## Crystals of space group I4/mmm: finding a crystal by its longitudinal speed of sound

Among 14 crystals of space group I4/mmm, find one with a longitudinal speed of sound of 6.6 km/s to within 0.1 km/s. Each candidate needs its own MACE-MPA-0 calculation in MACE. Each candidate's volume per atom is already known from earlier work. Here they are.

| candidate | volume per atom (Å³) |
|---|---|
| AlCd2Cu5 | 14.35 |
| K5Sr2Sb3 | 41.86 |
| Pb4TeSe2S | 30.96 |
| Hf2Ta3C5 | 11.64 |
| Au8Pt | 17.75 |
| Ti2AlCu | 15.37 |
| La2P | 26.80 |
| MnCo5Pd2 | 12.45 |
| Sc2Al4FeGe2 | 17.16 |
| Al3Fe4 | 12.65 |
| VCo3 | 11.07 |
| Mn3GaCo4 | 11.97 |
| Ta8Pd | 18.01 |
| FeCoNi4Pt6 | 13.57 |

Earlier work on crystals of space group I4/mmm helps here. In those crystals, the longitudinal speed of sound mostly falls as the volume per atom rises. So we pick candidates accordingly.

Start with Al3Fe4. The calculated longitudinal speed of sound is 6.1 km/s. That is too low. So we pick a crystal with a smaller volume per atom: VCo3, whose volume per atom is 11.07 Å³. It gives 6.5 km/s. The search ends here. This crystal is the one.